## Selection of a crystal with a chosen formation energy from crystals that contain zinc

Which of 12 crystals that contain zinc has a formation energy of -0.66 eV/atom, within 0.04 eV/atom? The formation energy is calculated with vdW-DF3-opt2 in Quantum ESPRESSO, one candidate at a time. The volume per atom of each candidate is known from earlier calculations and is listed below.

| candidate | volume per atom (Å³) |
|---|---|
| Zn4SeS3 (P-43m) | 20.333 |
| Zn2GaAgS4 (I-42m) | 20.511 |
| Zn2CdS3 (Imm2) | 21.264 |
| ZnSiSbP (I2_12_12_1) | 23.001 |
| Zn2HgS3 (Imm2) | 21.446 |
| ZnSiSbAs (I2_12_12_1) | 24.641 |
| Zn2AlAgSe4 (I-42m) | 23.489 |
| Zn2AlCu5 (I4/mmm) | 12.291 |
| ZnSiBiSb (I2_12_12_1) | 29.110 |
| MgZnGaAgS4 (I-4) | 21.288 |
| Zn4Se3S (P-43m) | 21.960 |
| Zn2BeS3 (Imm2) | 17.606 |

The choice is guided by earlier results for crystals that contain zinc. In these, a larger volume per atom mostly accompanies a higher formation energy.

The calculation for ZnSiBiSb, the first candidate, yields 0.15 eV/atom.

To bring the value down, a candidate with a smaller volume per atom is taken: Zn2CdS3, at 21.264 Å³. The result is -0.84 eV/atom.

A straight line through the last two results puts the target at a volume per atom of about 22.691 Å³. Of the remaining candidates, ZnSiSbP is nearest, with 23.001 Å³. It gives -0.06 eV/atom.

A linear estimate places the target at a volume per atom of about 21.665 Å³. Among those not yet calculated, Zn2HgS3 comes closest with 21.446 Å³. It yields -0.67 eV/atom.

This crystal is the one sought, and the search ends.